## Searching over biaxial strain in the (0001) plane for a target Fermi velocity in NbN (NiAs type)

For NbN (NiAs type) I wanted the biaxial strain in the (0001) plane at which the Fermi velocity reaches 4.758 ×10⁵ m/s, within 0.004 ×10⁵ m/s. I searched for it with PBEsol calculations in VASP. The available settings are -1, -0.5, 0, +0.5 and +1 %. No runs are possible between or beyond these values.

I began with a run at +1 % and got 4.770 ×10⁵ m/s. Starting from the extreme setting gave a result above the target, so there was only one direction left to go. I moved to 0 %, and the result was 4.742 ×10⁵ m/s. Drawing a straight line through the last two results, I expected the target near +0.57 %. The closest setting I could use was +0.5 %, which gave 4.761 ×10⁵ m/s. Since this lies within the tolerance, no further runs were needed. The search took three runs in total.